The question here is which biaxial strain in the (001) plane brings the effective electron mass of CO2 (Pnma) to 1.103 mₑ, with a tolerance of 0.005 mₑ. The runs were done with LDA in GPAW. All calculations start from structures relaxed with HSE06+D3. The set of possible settings is limited to 0, +0.75, +1.5 and +2.25 %.

Starting at 0 %, we get 1.071 mₑ. Starting from an extreme setting gave a value that is too low. That leaves settings on one side only, and the next run, with +1.5 %, gives 1.140 mₑ. A straight line through the last two runs reaches the target at about +0.70 %. The nearest available setting is +0.75 %, which gives 1.105 mₑ. That is within the tolerance, which ends the search after three runs.

The following table gives each of these runs in turn, from first to last.

| strain (%) | electron mass (mₑ) |
|---|---|
| 0 | 1.071 |
| 1.5 | 1.140 |
| 0.75 | 1.105 |